### Candidates among crystals that contain magnesium for a set band gap

r2SCAN calculations in the unnamed plane-wave code are run on 11 crystals that contain magnesium, one at a time, until one shows a band gap of 1.67 eV within 0.10 eV.

Earlier calculations give the mean nearest-neighbour distance of each candidate:

```
candidate       structure  mean nearest-neighbour distance (Å)
Mg2ZnO3          P6_3/mmc                                 2.01
MgZnCd2TeS3            Pm                                 2.45
Mg2Cd        antifluorite                                 2.90
MgTi2PbO6            Pmm2                                 1.93
CaMgSe2              C2/m                                 2.68
Mg2AlAgS4           I-42m                                 2.34
Mg2ZnNiO4              Pm                                 1.96
Mg2Pb2TeSe3          P3m1                                 2.74
MgTiO3               C2/m                                 1.89
Mg3ZnO4              Pmmm                                 2.10
Mg3Zn2O5           I4/mmm                                 2.11
```

Among crystals that contain magnesium, a larger mean nearest-neighbour distance has mostly gone with a smaller band gap in earlier results, and the search uses this.

1. The search starts with Mg3Zn2O5, which yields 2.83 eV.
2. The last result is above the target, so MgZnCd2TeS3 follows, whose mean nearest-neighbour distance of 2.45 Å is larger. It yields 1.64 eV.

With this result, the crystal fits the target of 1.67 eV, and no further candidates are needed. The search took two runs.